## Screening crystals of space group Pmm2 for a target minimum direct gap

Using PBE in GPAW, candidates from 10 crystals of space group Pmm2 are calculated in turn to find a minimum direct gap of 1.620 eV, within 0.100 eV. The crystal structures had been relaxed with r2SCAN before these calculations.

Candidates with their known mean atomic mass:

```
candidate,mean atomic mass (u)
TaNbSe5,95.53
HfWO5,63.19
KScTi2O6,27.58
Ta2O5,63.13
ZrHf2TiO8,52.01
TaNbS5,62.02
Pb2TeS,143.51
KScHf2O6,53.70
Zr3HfO8,48.35
Ba2HfTiO6,59.70
```

In crystals of space group Pmm2, mean atomic mass is a useful guide, since earlier results mostly pair a higher mean atomic mass with a smaller minimum direct gap. The search begins with TaNbS5, whose minimum direct gap is 0.916 eV. That is below the target, so the next candidate should have a lower mean atomic mass: Zr3HfO8, whose mean atomic mass is 48.35 u. It gives 4.250 eV. Linear estimate from the last two results: a mean atomic mass of about 59.13 u. Next is Ba2HfTiO6 (59.70 u), the closest left, with 2.683 eV. Nothing found after three runs. Going by the results and the search rule, the mean atomic mass sought lies between 59.70 u and 62.02 u. No remaining candidate sits in that interval. The nearest result was that of TaNbS5, 0.916 eV.